**Search for the biaxial strain in the (0001) plane that gives Si2Ge9Sn (P3m1) a target density**

For Si2Ge9Sn (P3m1), the biaxial strain in the (0001) plane is varied until the density equals 4.835 g/cm³ within 0.020 g/cm³. All runs use PBEsol in GPAW. Runs can be performed at the following settings only: -2.4, -1.2, 0, +1.2 and +2.4 %.

First, 0 % is tried, giving 4.929 g/cm³. The value so far is too high. Since stretching a crystal usually lowers its density, +2.4 % was run next. It gave 4.736 g/cm³.

The last two runs, joined by a straight line, point to about +1.2 %. At +1.2 %, the nearest available, 4.835 g/cm³ is obtained. The target of 4.835 g/cm³ is met within the tolerance. The search is complete after three runs.